Among 14 crystals that contain aluminium, we look for a density of 4.09 g/cm³, give or take 0.20 g/cm³. The candidates are calculated one after another using PET-OMAD-S in UPET 0.3.1.

Here are the candidates together with their known mean atomic mass.

| candidate | structure | mean atomic mass (u) |
|---|---|---|
| AlP | WC type | 29.0 |
| AlAgTe2 | I-42d | 97.5 |
| Hf2Be2AlSb | P-6m2 | 87.3 |
| YAlGaN3 | C2/m | 37.9 |
| ScAl2GaN4 | P2/m | 28.1 |
| YAl2Ni | P4/mmm | 50.4 |
| LiAlS2 | Pmmm | 24.5 |
| AlGa2In3As6 | C222 | 80.0 |
| Al2Cu | Cmmm | 39.2 |
| AlGa3Bi3P | Cm | 111.8 |
| Al3GaAs3P | Pm | 50.8 |
| TaNb3Al8 | Cm | 56.3 |
| Mg2Al5 | C2/m | 26.2 |
| AlGa2In2N5 | Imm2 | 46.6 |

Among crystals that contain aluminium, a higher mean atomic mass has mostly gone with a higher density in earlier results, which helps us decide what to try.

First up is AlGa2In2N5. Its density is 6.08 g/cm³. We need to come down, so we try a lower mean atomic mass: LiAlS2 at 24.5 u, which gives 1.96 g/cm³. A straight line through the last two results puts the target at a mean atomic mass of about 35.9 u. Of the crystals left, YAlGaN3 comes nearest, at 37.9 u, and gives 5.74 g/cm³. The last two results, joined by a straight line, call for a mean atomic mass of about 32.1 u. We take AlP, the nearest remaining match at 29.0 u, and get 2.91 g/cm³. This search ends without a hit. The guiding rule, together with the four runs made, suggests a mean atomic mass somewhere from 29.0 u to 37.9 u, yet every candidate left to try sits outside that range. The nearest value came from AlP, at 2.91 g/cm³.